**Finding the biaxial strain in the (0001) plane that gives ZnS (R3m) the wanted volume per atom**

At which biaxial strain in the (0001) plane does the volume per atom of ZnS (R3m) come to 18.540 Å³, within 0.050 Å³? We answer this with calculations using PET-OMAD-S in UPET. Only the settings -3, -2, -1 and 0 % were available for the calculations.

Starting with 0 %, we get 19.224 Å³. The value so far is too high. Since stretching a crystal usually gives it more volume, the next setting should lie on the side that corrects this, so we try −2 %, which gives 18.695 Å³. The straight line through the last two points meets the target at roughly −2.6 %. At −3 %, the closest available setting, the result is 18.440 Å³. Neither −3 % nor −2 % brings the result within the tolerance, although the target of 18.540 Å³ lies between the two, and no setting sits between them. The best we can do is −3 %, which gives 18.440 Å³. Drawing a straight line between the two results, the target would be reached at about −2.6 %.